The strain along [001] under uniaxial stress is varied until the transverse strain of Fe6PdPt (P4/mmm) lies within 0.1 % of 0.3 %. The transverse strain is obtained with PBEsol in VASP. Only the settings -1.5, -0.75, +0.75 and +1.5 % are available for calculation.

The search starts at -1.5 %, which gives 0.6 %. The search has so far given a value that is too high. We used the fact that a crystal that is stretched in one direction usually shrinks across it to choose the next setting. That setting is -0.75 %. The result is 0.3 %. The deviation from 0.3 % is within the tolerance. In total, the search took two runs.